Our task is to find the biaxial strain in the (10-10) plane at which NbMo2N3 (P-6m2) has a strain normal to the plane of −0.386 %, within 0.080 %. Calculations with PBEsol, run in VASP 6.6.1, will answer it. Only the settings -1, -0.5, +0.5 and +1 % are open to calculation, and no values in between can be tried.

The search opens with a run at −0.5 %, which gives 0.433 %. So far the value is too high. Physics gives a clear hint here: a crystal that is stretched in a plane usually gets thinner across it. Following that hint, we move to +1 % and obtain −0.796 %. A straight line through the last two runs reaches the target at about +0.50 %. The nearest setting available is +0.5 %, which gives −0.411 %. This result lies within the tolerance, which completes the search.

All of these runs are gathered in the table that follows, listed in the order in which they were done.

| strain (%) | normal strain (%) |
|---|---|
| −0.5 | 0.433 |
| 1 | −0.796 |
| 0.5 | −0.411 |